Here the goal is a volume per atom of 12.890 Å³ for Ge3N4 (P6_3/m), to within 0.020 Å³, by adjusting the strain along [0001] under uniaxial stress. I did the calculations with PBE in VASP. Keep in mind that I can only compute at -1.5, 0, +1.5 and +3 %.

At 0 % the first calculation gives 13.020 Å³.

So far the value is too high. We know that stretching a crystal usually gives it more volume, so the next setting I tried was -1.5 %. It gave 12.904 Å³.

That falls inside the tolerance, and the search took two runs in total.